# Searching crystals that contain sulfur for a given Young's modulus

Using PBEsol in GPAW, I calculate the Young's modulus of 13 crystals that contain sulfur one by one until one comes to 109.4 GPa, within 4.0 GPa. From earlier calculations I already know the volume per atom of every candidate:

```
candidate,structure,volume per atom (Å³)
Ga3SbS4,I4/mmm,19.240
Zn3TeS2,I-4m2,21.884
Ga5CuS8,P-42m,20.392
CsGaS2,C2/c,30.335
Ge3Se2S,Immm,20.622
Ge2SnSe2S,P3m1,22.412
Ge4TeS3,Pm-3m,20.909
KMnCuS2,I-4m2,19.813
SrHfS3,P3m1,22.753
Ge4SeS3,Pm-3m,19.626
BaSeS,Cc,30.351
ZnCd2SeS2,P3m1,23.814
CdPtS2,P4/mmm,17.276
```

I choose the candidates using a trend from earlier results: among crystals that contain sulfur, the Young's modulus is mostly lower where the volume per atom is larger. I begin the search with ZnCd2SeS2 and obtain 55.6 GPa. Since the value is too low, I move to CdPtS2, whose volume per atom is smaller at 17.276 Å³. The result is 107.2 GPa. So this crystal is the one I wanted, and I stop here.